Which of these 14 crystals of space group Imm2 reaches a band gap of 1.4 eV, within 0.1 eV? Candidates are calculated singly with HSE06 in VASP. Structures: relaxed with PBE before the calculations reported here. The mean atomic mass of each candidate is already known:

\begin{tabular}{lr}
\hline
candidate & mean atomic mass (u) \\
\hline
HfTi2GeO8 & 39.57 \\
AlGa2P3 & 43.23 \\
Sc2GeTe3Se & 89.19 \\
Si3Ge3N8 & 29.59 \\
GeBi2Te3Se & 136.05 \\
Ga2InAs2P & 72.51 \\
Al5SbAs3P & 51.24 \\
Al2GaAs2P & 50.75 \\
Cd3TeSeS & 95.98 \\
TiSnP2N6 & 31.26 \\
LaYAl2O6 & 37.78 \\
HfTiPb2O6 & 73.68 \\
Al2InAs2P & 58.27 \\
TiSnPb2O6 & 67.70 \\
\hline
\end{tabular}

Earlier results for crystals of space group Imm2 show that a higher mean atomic mass mostly goes with a smaller band gap. This guides the choice.

Candidate 1 is AlGa2P3, which gives 2.4 eV. Too high, so the next pick has a higher mean atomic mass: Al2InAs2P, 58.27 u, giving 1.9 eV. A straight line through the last two results puts the target at a mean atomic mass of about 73.31 u. Of the crystals left, HfTiPb2O6 comes nearest (73.68 u), and it gives 3.9 eV. The value for HfTiPb2O6 is further off than before, against the rule of thumb. Mean atomic mass is not all that matters, and the search continues. To bring the value down, we choose a higher mean atomic mass. GeBi2Te3Se has 136.05 u and gives 0.2 eV. This is too low, so a crystal with a lower mean atomic mass comes next: Cd3TeSeS, with a mean atomic mass of 95.98 u. It gives 1.3 eV. This crystal meets the tolerance and ends the search.